A target density among crystals that contain nitrogen

The question: which of 9 crystals that contain nitrogen has a density of 6.798 g/cm³, within 0.400 g/cm³? The density is calculated with r2SCAN in VASP, one candidate at a time. The mean atomic mass is available for all candidates:

<table>
<tr><th>candidate</th><th>mean atomic mass (u)</th></tr>
<tr><td>Ti4CN3 (Pm-3m)</td><td>31</td></tr>
<tr><td>Ta4VN5 (P-6m2)</td><td>84</td></tr>
<tr><td>Hf5CN4 (I4/m)</td><td>96</td></tr>
<tr><td>YGa2N3 (C2/c)</td><td>45</td></tr>
<tr><td>Y2Sc2GaN5 (R3m)</td><td>41</td></tr>
<tr><td>ZrTi2Mo2N5 (C2/m)</td><td>45</td></tr>
<tr><td>YSc3Al2N6 (Pm)</td><td>30</td></tr>
<tr><td>Hf2N2O (P-3m1)</td><td>80</td></tr>
<tr><td>LaSc3N4 (P-43m)</td><td>41</td></tr>
</table>

Earlier results for crystals that contain nitrogen show a trend. Those with a higher mean atomic mass mostly have a higher density. We use this to guide the choice.

We calculate LaSc3N4 first. Its density is 4.229 g/cm³.

We are below the target. We pick a crystal with a higher mean atomic mass. That is YGa2N3, with 45 u, and it gives 6.564 g/cm³.

This is the crystal we wanted. No further candidates are needed.